This search looks for the biaxial strain in the (0001) plane at which the density of TiMoS4 (P-6m2) comes to 4.019 g/cm³, within 0.010 g/cm³, using r2SCAN+D3(BJ) in VASP 6.6.1. Our setup supports runs at -1, 0, +1 and +2 % only.

At 0 %, the first calculation yields 4.086 g/cm³.

Because stretching a crystal usually lowers its density, a result that is too high points to +1 % as the next setting. That run gives 4.020 g/cm³.

This lies within the tolerance of the target, so the search ends here.